Which of 9 crystals of four elements reaches a formation energy of -1.233 eV/atom, within 0.100 eV/atom? To answer this, the formation energy is computed with PBEsol in VASP for one candidate at a time.

As a starting point, the workflow draws on earlier calculations of the mean nearest-neighbour distance, listed here for every candidate.

| candidate | structure | mean nearest-neighbour distance (Å) |
|---|---|---|
| MnCo3Ni3Pt | P-4m2 | 2.483 |
| InCuAu2Sn4 | Pmn2_1 | 2.730 |
| VHgPb3P4 | P-43m | 2.547 |
| ScAl2FeO6 | P-3m1 | 1.904 |
| LaScB2S6 | R-3 | 1.995 |
| Ca2WMoO8 | I-4 | 1.896 |
| LiInCo2O4 | C2/m | 2.065 |
| Fe4Co5NiRu2 | I4/mmm | 2.472 |
| ScGa2InN4 | P3m1 | 1.999 |

Since, among crystals of four elements, the formation energy has mostly been higher where the mean nearest-neighbour distance is larger, the workflow takes this into account when choosing the next candidate.

The first candidate is Ca2WMoO8, whose formation energy comes out as -2.664 eV/atom. The result falls short of the target, so the search moves to Fe4Co5NiRu2, whose mean nearest-neighbour distance of 2.472 Å is larger. It gives 0.076 eV/atom. This is too high, so the next candidate should have a smaller mean nearest-neighbour distance. The choice is LiInCo2O4, whose mean nearest-neighbour distance is 2.065 Å, and it gives -1.196 eV/atom. The result matches the target of -1.233 eV/atom within the tolerance, so the search stops with this crystal.